Candidates: 8 crystals that contain aluminium. The minimum direct gap of each is calculated in turn with PBE0 in PySCF until one reaches 1.92 eV within 0.10 eV. The crystal structures were relaxed beforehand with a different method, r2SCAN.

For guidance, the already known mean atomic mass of the candidates is tabulated below.

| candidate | structure | mean atomic mass (u) |
|---|---|---|
| AlGaCu2O4 | P-3m1 | 35.97 |
| Ga3AlN4 | P3m1 | 36.52 |
| AlGaInSb3 | P3m1 | 96.13 |
| Al2BSb3 | I-4m2 | 71.68 |
| AlN | wurtzite | 20.49 |
| InAlSb2 | P3m1 | 96.33 |
| AlIn3P4 | P-43m | 61.92 |
| Al3As2P | I-4m2 | 43.63 |

Within crystals that contain aluminium, earlier results link a higher mean atomic mass to a smaller minimum direct gap in most cases. The selection relies on this. Starting with AlGaCu2O4, the calculated minimum direct gap is 4.06 eV. To bring the value down, a crystal with a higher mean atomic mass is taken: Al2BSb3, at 71.68 u. Its result is 1.49 eV. A straight line through the last two results places the target at a mean atomic mass of about 65.71 u. Of the remaining candidates, AlIn3P4 is nearest, at 61.92 u, and gives 2.71 eV. Search closed without a match. The results so far and the search rule place the wanted crystal at a mean atomic mass between 61.92 u and 71.68 u. None of the untried candidates falls in that interval. Closest result: Al2BSb3, at 1.49 eV.